This page tracks a search through 8 crystals of space group R3m for a minimum direct gap of 2.5 eV within 0.1 eV, with each candidate calculated separately in VASP at the HSE06 level. The crystal structures used here had been relaxed beforehand with r2SCAN.

The mean atomic mass is already known for every candidate and is listed below.

| candidate | mean atomic mass (u) |
|---|---|
| Ga4In3Sb7 | 105 |
| NaBrO3 | 30 |
| ZnAlAsS | 50 |
| AlGa2In2As5 | 77 |
| ZnAlPS | 39 |
| Al4GaAsP4 | 38 |
| Y3AlInN5 | 48 |
| AlGa4As5 | 68 |

Since earlier results for crystals of space group R3m show that those with a higher mean atomic mass mostly have a smaller minimum direct gap, we let the mean atomic mass guide which candidate comes next.

A first calculation for AlGa2In2As5 gives a minimum direct gap of 0.7 eV. Because the result is too low, we choose Y3AlInN5 next, whose mean atomic mass of 48 u is lower. Its value is 2.5 eV. Since the result agrees with the target value, 2.5 eV, within the tolerance, this is the crystal we wanted.